The question was which share of Se replaced by S gave Sb2TeSe2 (R3m) a lattice parameter c of 9.44 Å, within 0.02 Å. It was answered with calculations using LDA in SIESTA. Runs were possible only at the following settings: 0, 25, 50, 75 and 100 %.

The search began at 0 %, which gave 9.78 Å. A value that was too high came from the first run, which had used the setting at the end of the range. The search therefore continued with 50 % on the only side left, and this run gave 9.64 Å. The change was in the right direction but too small. A run further on, at 75 %, gave 9.55 Å. The direction was right but the distance too short, so 100 % was tried next and gave 9.44 Å. With the result within the tolerance around the target of 9.44 Å, the search was complete after four runs.